**Matching a target minimum direct gap within a set of crystals that contain gallium**

We want to find which of 9 crystals that contain gallium has a minimum direct gap of 1.72 eV, within 0.06 eV. We calculate the minimum direct gap for one candidate at a time with HSE06+D3(BJ) in VASP. The crystal structures come from an earlier relaxation with PBE. The table below lists the known mean atomic mass of each candidate.

| candidate | structure | mean atomic mass (u) |
|---|---|---|
| GaN | wurtzite | 41.87 |
| Ga4AsP3 | P3m1 | 55.84 |
| GaP | zinc blende | 50.35 |
| GaN | NiAs type | 41.87 |
| GaInS3 | P6_3/mmc | 56.14 |
| GaIn2AsP2 | Imm2 | 72.71 |
| GaAgSbCl | R3m | 83.70 |
| Ga4As3P | Cm | 66.83 |
| GaInP2 | P-4m2 | 61.62 |

The choice follows a trend from earlier results. In crystals that contain gallium, the minimum direct gap is mostly smaller when the mean atomic mass is higher. The search opens with GaInS3, which gives 0.69 eV. Since the last value is too low, the next candidate is GaN (wurtzite), with a lower mean atomic mass of 41.87 u. We obtain 2.97 eV. From a linear estimate based on the last two results, we expect the target near a mean atomic mass of 49.69 u. The nearest remaining candidate is GaP, at 50.35 u, which yields 2.57 eV. Because the result is too high, we move to a higher mean atomic mass and choose Ga4AsP3 (55.84 u). Its result is 1.72 eV. The result falls within the tolerance, so this is the crystal the search is after.